## The minimum direct gap of BN (zinc blende) as a function of biaxial strain in the (110) plane: locating the target

The question for BN (zinc blende) is at which biaxial strain in the (110) plane its minimum direct gap reaches 10.878 eV, within 0.010 eV. We are answering it with G0W0@PBE calculations in VASP. Before these calculations, we relaxed all structures with PBEsol. The available settings are -3, -2, -1 and 0 %, and nothing in between can be run.

Starting from 0 %, we get 11.058 eV. A value that is too high from the very end of the range narrows things down to one side. Our next run therefore used −2 %, and it returned 10.880 eV. That result falls inside the tolerance, which completes the search.